For La2SO2 (P-3m1), the biaxial strain in the (10-10) plane is sought at which the static permittivity equals 16.9 within a tolerance of 0.1. The calculations are done with PBEsol in VASP. A run may be performed at each of the settings -1.2, 0, +1.2 and +2.4 %, but at no other setting.

At 0 %, the first calculation yields 16.3. This is below the target. To learn which way to go, a second run is made at +1.2 %, which gives 16.9. This is within the tolerance, and the search ends here.